Among 11 crystals that contain germanium, we look for a band gap of 4.1 eV within 0.2 eV, running LDA calculations in SIESTA for one candidate at a time. Earlier calculations give the mean nearest-neighbour distance for each candidate, as the table lists.

| candidate | mean nearest-neighbour distance (Å) |
|---|---|
| Ge3C2 (R3m) | 1.981 |
| SiGeO4 (P6_3mc) | 1.625 |
| Ge3N4 (Fd-3m) | 1.927 |
| SiGe2 (I-4m2) | 2.407 |
| Ge2Sn3Pb3C4 (P3m1) | 2.289 |
| Mn3Ge (Cu3Au type) | 2.520 |
| VNi3Si3Ge (Pm) | 2.322 |
| Zr2SiGeO8 (I-4m2) | 1.758 |
| Ba2GePbO6 (P4/mmm) | 2.144 |
| Hf2Zn2GeO8 (C2/m) | 1.956 |
| ZnGe2SnN4 (Cm) | 1.901 |

The choice follows a trend from earlier results for crystals that contain germanium: where the mean nearest-neighbour distance is larger, the band gap is mostly smaller.

Our first calculation, for ZnGe2SnN4, yields a band gap of 0.2 eV. To bring the value up, we take SiGeO4, a crystal with a smaller mean nearest-neighbour distance of 1.625 Å. The result is 4.2 eV. This is the crystal in question, and the search ends after two runs.